Among 15 elemental crystals, the goal is a Fermi velocity of 15.68 ×10⁵ m/s, within 0.50 ×10⁵ m/s. Candidates are calculated individually with r2SCAN+D4 using VASP. For each candidate we already have the volume per atom from earlier calculations:

```
candidate,structure,volume per atom (Å³)
In,Pm-3m,27.881
In,bcc,26.227
Sb,Pm-3m,28.984
Rb,hcp,94.269
Rb,I4_1/amd,96.164
Na,bcc,38.468
Ca,fcc,42.806
Al,fcc,15.679
Bi,Pm-3m,34.045
Ag,R-3m,17.067
Li,bcc,20.962
Se,Pm-3m,21.959
Ba,bcc,64.683
Sb,fcc,26.657
Si,Pm-3m,15.922
```

Earlier results for elemental crystals suggest that a larger volume per atom usually goes with a lower Fermi velocity, and we use that to guide the choice.

The first candidate is Si, with a Fermi velocity of 13.80 ×10⁵ m/s. That falls short, so the next candidate is Al, with a smaller volume per atom of 15.679 Å³. Its result is 15.41 ×10⁵ m/s. This crystal matches the target within tolerance, which ends the search.